Calculations at the PET-OMat-S level in UPET 0.3.1 were used to locate the biaxial strain in the (0001) plane at which NiRu (R-3m) attains an in-plane stress of 4.0 GPa, to within 0.8 GPa. Runs can be carried out only at -1.6, -0.8, +0.8 and +1.6 %, with no intermediate settings.

A first calculation at -1.6 % gives a value of -9.2 GPa. It is known that more stretching needs more tensile stress. As the value reached so far is too low, the search moves to the side this points to, where +0.8 % gives 3.9 GPa. Since this is within the tolerance, the search is complete after two runs.